**Mean nearest-neighbour distance of SiC (P6_3mc) as a function of biaxial strain in the (11-20) plane**

Which biaxial strain in the (11-20) plane gives SiC (P6_3mc) a mean nearest-neighbour distance of 1.9039 Å within 0.0010 Å? Calculations with PBEsol in SIESTA 5.4.2 answer this. Runs are restricted to 0, +1, +2 and +3 %, with no intermediate settings possible.

The search begins at 0 %, with a result of 1.8944 Å. Because stretching a crystal usually moves its atoms apart, a value that is too low points to +2 % as the next setting. That run gives 1.9073 Å. Between 0 % and +2 % the value crosses the target, so +1 % is chosen next. It gives 1.9008 Å. Between the neighbouring settings +1 % and +2 %, the result crosses 1.9039 Å, but neither setting lands within the tolerance. The nearest result is 1.9008 Å, at +1 %. Interpolating linearly between the two gives about +1.5 % for the target.